## Finding the strain along [110] under uniaxial stress that gives Hf2SiSnO8 (I-4m2) a chosen transverse strain

At which strain along [110] under uniaxial stress does the transverse strain of Hf2SiSnO8 (I-4m2) come to 0.929 %, within 0.090 %? We answer this with r2SCAN calculations in the unnamed plane-wave code. We can run the calculation at -2.4, -1.2, +1.2 and +2.4 %, and at no other setting.

A run at +2.4 % comes first. It returns -0.892 %. The value so far is too low. We know that a crystal that is stretched in one direction usually shrinks across it. The next setting is therefore +1.2 %. It gives -0.449 %. Draw a straight line through the last two points. It meets the target near -2.5 %. At -2.4 %, the closest setting, we get 0.906 %. This is close enough. The search is complete after three runs.